# A crystal of the required effective hole mass among crystals of four elements

The target was an effective hole mass of 2.0 mₑ, with a tolerance of 0.1 mₑ, and the candidates were 13 crystals of four elements. Each run used PBEsol in VASP and covered a single candidate.

Before the search, we gathered the band gap of each candidate from earlier calculations:

\begin{tabular}{lrr}
\hline
candidate & structure & band gap (eV) \\
\hline
AlGa2In3P6 & P31m & 1.0 \\
NaScZr2O6 & I-42m & 3.1 \\
ZnIn2SnO6 & R3 & 1.1 \\
LaAlAu2O4 & C2/m & 1.2 \\
Ga4InAsP4 & I-4 & 1.2 \\
Al3GaSb2As2 & P-4m2 & 0.7 \\
Cs2IBrO6 & Cm & 3.1 \\
Mg2Zn2Te3Se & Pm & 0.7 \\
CaYbMg4Bi4 & C2/m & 0.5 \\
Mg2GeH2O5 & Imm2 & 3.7 \\
Zr2GeSnO8 & I-42m & 2.5 \\
Y2ScInN4 & P2/m & 0.7 \\
LuCuAsI & P3m1 & 1.1 \\
\hline
\end{tabular}

The choice was guided by earlier results for crystals of four elements: among them, a larger band gap mostly came with a larger effective hole mass.

We began with CaYbMg4Bi4 and obtained 0.1 mₑ. The value lay below the target, so the search moved to a larger band gap. For LaAlAu2O4, with 1.2 eV, the calculation gave 0.5 mₑ. Since the value was below the target, the search moved to a larger band gap with Zr2GeSnO8, at 2.5 eV, which gave 2.0 mₑ. With the value inside the tolerance around the target of 2.0 mₑ, this crystal was the answer, found after three runs.